### Searching crystals with the Heusler structure for a target transverse speed of sound

Which of 14 crystals with the Heusler structure has a transverse speed of sound of 1.4 km/s, within 0.1 km/s? We calculate the transverse speed of sound for one candidate at a time, with PET-OMat-S in UPET. The table below shows the volume per atom for each candidate, taken from earlier calculations.

| candidate | volume per atom (Å³) |
|---|---|
| Al2CoIr | 12.8 |
| Al2CoCu | 12.4 |
| FeRu2Pb | 15.9 |
| Ac2ZnSn | 32.3 |
| MnCo2Sb | 13.5 |
| TiGa2Ag | 16.8 |
| Ti2AlRu | 15.4 |
| Ac2ZnGe | 29.5 |
| Ti2RuMo | 15.2 |
| TiCo2Mo | 13.5 |
| In2CoCu | 16.1 |
| Ac2ZnPb | 33.5 |
| NbRuMo2 | 15.9 |
| ZrFe2Sn | 15.2 |

Among crystals with the Heusler structure, a larger volume per atom mostly goes with a lower transverse speed of sound, as earlier results show. This guides our next pick.

Candidate one is ZrFe2Sn. The calculation gives 3.3 km/s. This is too high. So we pick a crystal with a larger volume per atom: Ac2ZnPb, with 33.5 Å³. It gives 1.2 km/s. We draw a straight line through the last two points. It predicts the target near a volume per atom of 31.8 Å³. The closest remaining candidate is Ac2ZnSn (32.3 Å³). Its result is 1.4 km/s. This crystal meets the target. No further calculation is needed.